The aim here is to find the pressure at which Si4SnC5 (R3m) has a band gap of 2.49 eV, within 0.01 eV, using PBE0+D3(BJ)-ATM calculations in the unnamed code. Before these calculations, all structures had been relaxed with PBE. The workflow supports runs at the following settings only: 0, 3, 6, 9 and 12 GPa.

The first run, at 0 GPa, gives 2.64 eV. The first run used a setting at the end of the available range, and its result was too high. Only settings on one side therefore remain, and the next to try is 6 GPa, which gives 2.56 eV. A linear estimate from the last two results puts the target at roughly 11.2 GPa, so the next run is at 12 GPa. It gives 2.49 eV. As this falls within the tolerance, the search is complete after three runs.

Each run discussed in this section appears in the table below, listed in the order in which it was made.

| pressure (GPa) | band gap (eV) |
|---|---|
| 0 | 2.64 |
| 6 | 2.56 |
| 12 | 2.49 |